There are 16 crystals of four elements to choose from, and the target is a Debye temperature of 735 K, within 20 K. Each candidate gets its own PET-OMat-S calculation in UPET. Each candidate comes with a known mean atomic mass, shown in the following table.

<table>
<tr><th>candidate</th><th>structure</th><th>mean atomic mass (u)</th></tr>
<tr><td>LaNbCoAu</td><td>Amm2</td><td>121.9</td></tr>
<tr><td>AlNiCuW</td><td>P4mm</td><td>83.3</td></tr>
<tr><td>YSc2GaN4</td><td>P1</td><td>38.1</td></tr>
<tr><td>FeNiPdRh</td><td>Pmmm</td><td>81.0</td></tr>
<tr><td>Mg2Zn2Te3S</td><td>Pmm2</td><td>74.3</td></tr>
<tr><td>HfTi2TaN4</td><td>P2/m</td><td>63.9</td></tr>
<tr><td>Sc2Al2InN5</td><td>C2/m</td><td>32.9</td></tr>
<tr><td>Nb2VCN2</td><td>I4/mmm</td><td>46.1</td></tr>
<tr><td>IrRuSiGe</td><td>P2_1</td><td>98.5</td></tr>
<tr><td>CdPbSeS</td><td>P4/mmm</td><td>107.7</td></tr>
<tr><td>Ti3Cr3Al2C4</td><td>P3m1</td><td>33.5</td></tr>
<tr><td>ScVPb2O6</td><td>P4/mmm</td><td>60.6</td></tr>
<tr><td>LiFe3Co3Ge4</td><td>R3m</td><td>58.3</td></tr>
<tr><td>CoNi2PdSi8</td><td>Cm</td><td>42.3</td></tr>
<tr><td>RbKLa2Te4</td><td>C2/m</td><td>114.1</td></tr>
<tr><td>Al2In2As3P</td><td>Pmm2</td><td>67.4</td></tr>
</table>

Among crystals of four elements, a higher mean atomic mass has mostly gone together with a lower Debye temperature in earlier results, and that pattern guides the search. Starting with FeNiPdRh, the calculation gives 401 K. To bring the value up, a crystal with a lower mean atomic mass is chosen: Sc2Al2InN5, at 32.9 u. It gives 729 K. This is the crystal the search was looking for, found after two runs.